To pin down the strain along [100] under uniaxial stress at which Ag4SiGeS6 (P1) had a minimum direct gap of 1.003 eV, within 0.009 eV, a series of PBEsol+D3 runs was made in SIESTA. The structures used here had first been relaxed with r2SCAN. Only a fixed set of settings was available for the simulations: -2, -1, 0, +1 and +2 %.

A first calculation at 0 % yielded 0.913 eV.

The first value was too low. Without knowing which way to move, we ran a second calculation at +1 %, which gave 0.866 eV.

Drawing a straight line through the two latest results suggested about -1.9 %. The nearest setting, -2 %, gave 1.001 eV.

The value was within the tolerance of the target, which ended the search after three runs.